Calculations with PBE, run in Quantum ESPRESSO, are used to find the pressure at which ZrHfPb2O6 (P4/mmm) has a lattice parameter a of 4.11 Å to within 0.01 Å. No settings other than 0, 4, 8 and 16 GPa are available for calculation.

The first run, at 4 GPa, gives 4.14 Å. So far the value is too high. It is known that pressure usually shortens the lattice parameters. Accordingly, 16 GPa is tried next and gives 4.06 Å. The straight line through the two most recent runs meets the target at about 8.5 GPa. At 8 GPa, the nearest setting, the result is 4.11 Å. The result is close enough to the target, and no further runs are needed.